The question addressed was at what biaxial strain in the (0001) plane the mean nearest-neighbour distance of Nb7Co6 (R-3m) would be 2.5180 Å, with a tolerance of 0.0006 Å. It was answered by a series of PBEsol calculations in VASP. Only the settings -2, -1, 0, +1 and +2 % were accessible to the calculations.

The first run, at 0 %, gave 2.5137 Å. The current value was too low, and because stretching a crystal usually moves its atoms apart, the search turned to the side this implied. At +1 % the result was 2.5169 Å. Since the last step had not gone far enough, the next run was made beyond it, at +2 %, yielding 2.5199 Å. No available setting met the tolerance. The target, 2.5180 Å, fell between the results at +1 % and +2 %, and of these +1 % came nearest, giving 2.5169 Å. Linear interpolation between them suggested a setting of about +1.4 %.